To identify, among 14 crystals of space group Imm2, a crystal with a formation energy of -1.700 eV/atom to within 0.100 eV/atom, r2SCAN calculations in VASP 6.6.1 are carried out for one candidate after another.

The volume per atom of every candidate is already known from previous calculations. The values are as follows.

| candidate | volume per atom (Å³) |
|---|---|
| In2GeTe2S2 | 26.2 |
| AlIn2As2P | 25.5 |
| HfTi2VO8 | 10.8 |
| BiAs3Te4Se2 | 27.3 |
| Si2Sn | 24.7 |
| CdWPb2O6 | 15.0 |
| Si3Ge5Sn2 | 23.9 |
| Hg3Pb2Te4Se | 36.9 |
| Hg5TeSe3S | 30.1 |
| In3SbAs2 | 30.6 |
| Mg2Zn2CdO5 | 12.6 |
| AlGa2As2P | 21.9 |
| LaYAl2O6 | 10.5 |
| TiSi4C5 | 10.9 |

In earlier results for crystals of space group Imm2, the volumes per atom and formation energies have mostly risen together, a larger volume per atom usually meaning a higher formation energy. The selection follows this pattern.

1. The first candidate is Hg3Pb2Te4Se, whose formation energy comes out at -0.246 eV/atom.
2. As the result exceeds the target, the next candidate should have a smaller volume per atom. BiAs3Te4Se2, with 27.3 Å³, yields 0.097 eV/atom.
3. Against expectation, BiAs3Te4Se2 lies further from the target than before, which shows that the volume per atom alone does not decide the outcome. We proceed with the search. Being too high, the result points towards a smaller volume per atom. The choice falls on Mg2Zn2CdO5 (12.6 Å³), which gives -2.050 eV/atom.
4. A straight line through the last two results puts the target at a volume per atom of about 15.0 Å³. Of the remaining candidates, CdWPb2O6 comes nearest (15.0 Å³), and it gives -1.742 eV/atom.

The result agrees with the target of -1.700 eV/atom to within the tolerance, so this crystal is the one required.